The search covers 11 films with (11-20) faces, looking for a surface energy of 3.1 J/m² within 0.1 J/m². I calculated the surface energy for one candidate at a time, with MACE-MPA-0 in MACE 0.3.16.

Previous calculations provide the mean nearest-neighbour distance of all candidates, as follows:

| candidate | crystal structure | film | mean nearest-neighbour distance (Å) |
|---|---|---|---|
| GeSnSb2(11-20) | R3m | 7.3 Å | 2.72 |
| ScCuTe2(11-20) | P3m1 | 6.3 Å | 2.66 |
| NaLi5P2(11-20) | P3m1 | 4.3 Å | 2.50 |
| GaInAsN(11-20) | P3m1 | 3.8 Å | 2.07 |
| AlInCu2Se4(11-20) | P-3m1 | 5.9 Å | 2.40 |
| VB2(11-20) | P6/mmm | 6.0 Å | 1.88 |
| CsIBr2(11-20) | R-3m | 9.6 Å | 3.00 |
| Li2ZnSi3(11-20) | P3m1 | 4.1 Å | 2.47 |
| ZrTaCN(11-20) | P3m1 | 7.9 Å | 2.16 |
| Co3Ge2(11-20) | P-6m2 | 7.9 Å | 2.35 |
| ScInO3(11-20) | R3c | 10.8 Å | 2.07 |

Among films with (11-20) faces, a larger mean nearest-neighbour distance has mostly gone with a lower surface energy in earlier results. I used that to guide the choice.

I started with ZrTaCN(11-20), which gives 2.6 J/m². The value is too low. Going to a smaller mean nearest-neighbour distance leads to ScInO3(11-20) at 2.07 Å, which gives 1.3 J/m². This time the rule of thumb failed: ScInO3(11-20) ended up further from the target. Clearly there is more to it than the mean nearest-neighbour distance, but the search continues. Since the value falls short, the next candidate is VB2(11-20), whose mean nearest-neighbour distance of 1.88 Å is smaller. The result is 3.1 J/m². This is close enough to the target of 3.1 J/m², so the search ends here, after three runs.